Memo: thickness of a hydrogen-capped film with (100) faces needed to reach a target minimum direct gap for Si3Sn (Pmn2_1)

Question: at which thickness of a hydrogen-capped film with (100) faces does the minimum direct gap of Si3Sn (Pmn2_1) reach 2.0 eV, within 0.1 eV? Calculations with HSE06@PBE in GPAW 26.7.0 are used to answer it. The crystal structures had been relaxed with r2SCAN before these calculations. Only the following settings can be checked: 4, 6, 8.1 and 10.1 Å.

First, at 4 Å: 2.7 eV. Run one was made at the end of the range and returned too high a value. That leaves settings on one side only. 8.1 Å comes next and gives 1.7 eV. Next, 6 Å, between 4 Å and 8.1 Å, where the target must lie. It returns 2.0 eV. That is within tolerance of the target, so the search stops here.

All runs described above are listed below in the order they were made.

| thickness (Å) | minimum direct gap (eV) |
|---|---|
| 4 | 2.7 |
| 8.1 | 1.7 |
| 6 | 2.0 |